Which of 13 crystals of space group Pnnm that contain sulfur has a band gap of 1.36 eV, within 0.07 eV? We calculate the band gap for one candidate at a time, using PBEsol in VASP.

The table below lists the volume per atom of each candidate. These values come from earlier calculations.

```
candidate  volume per atom (Å³)
LiCuS2                    15.83
Ba2SO                     26.29
Bi2SO2                    17.38
LaAuS2                    24.46
VS2                       15.54
AlS                       22.57
CrS2                      13.66
LiAgS2                    17.86
RhS2                      15.81
LiAuS2                    18.71
CoS2                      13.62
FeS2                      13.01
MnS2                      13.41
```

I used a trend from earlier results for crystals of space group Pnnm that contain sulfur. In these, a larger volume per atom mostly comes with a larger band gap.

We start with LiAgS2. The result is 0.38 eV. The value is too low, so the next crystal needs a larger volume per atom. We try LaAuS2 (24.46 Å³) and get 1.39 eV. This result is within the tolerance, so the search is over. This is the crystal we wanted.